Search over biaxial strain in the (0001) plane for SiC (wurtzite). Target minimum direct gap: 3.59 eV within 0.02 eV. Each run is an LDA calculation in Elk 10.4.9. Before these calculations, the geometries were relaxed with PBE. The choice is limited to 0, +1, +2 and +3 %. Runs at other settings are not possible.

Run 1, at 0 %: 3.85 eV.

An extreme setting was used for the first run. The value it gave was too high. The search can only move one way from there. +2 % came next. It gave 3.59 eV. This is within the tolerance. The search ends here.